A search was made for the biaxial strain in the (001) plane that brought the volume per atom of ZrTiSi4 (Amm2) to 15.504 Å³, within 0.010 Å³, using calculations with PBE in VASP. Only the settings -0.5, 0, +0.5 and +1 % were accessible to the calculations.

A first calculation was carried out at +1 % and gave 15.780 Å³.

The current value was too high, and because stretching a crystal usually gives it more volume, the search turned to the side this implied. At +0.5 % the result was 15.683 Å³.

A linear estimate put the target at approximately -0.42 %. The closest setting that could be used was -0.5 %, where the result was 15.498 Å³.

As this was within the tolerance, the search stopped at that point.